Task: among 10 crystals with the rock-salt structure, locate one whose Fermi velocity lies within 0.3 ×10⁵ m/s of 2.0 ×10⁵ m/s. Each candidate gets its own optB86b-vdW calculation in VASP. Earlier calculations give the mean nearest-neighbour distance for each candidate, listed in the table below.

| candidate | mean nearest-neighbour distance (Å) |
|---|---|
| MoC | 2.1789 |
| InSe | 2.9378 |
| CoO | 2.0917 |
| VC | 2.0711 |
| InS | 2.8217 |
| CdO | 2.3683 |
| NbC | 2.2359 |
| SnAs | 2.8864 |
| NbGe | 2.6282 |
| CrN | 2.0566 |

The choice follows a trend from earlier results: in crystals with the rock-salt structure, the mean nearest-neighbour distance and Fermi velocity mostly rise together, so a larger mean nearest-neighbour distance points to a higher Fermi velocity.

VC goes first, with a Fermi velocity of 4.6 ×10⁵ m/s.

Above target, so a smaller mean nearest-neighbour distance is next: CrN (2.0566 Å) gives 1.9 ×10⁵ m/s.

That settles it. This crystal is the one sought, found after two runs.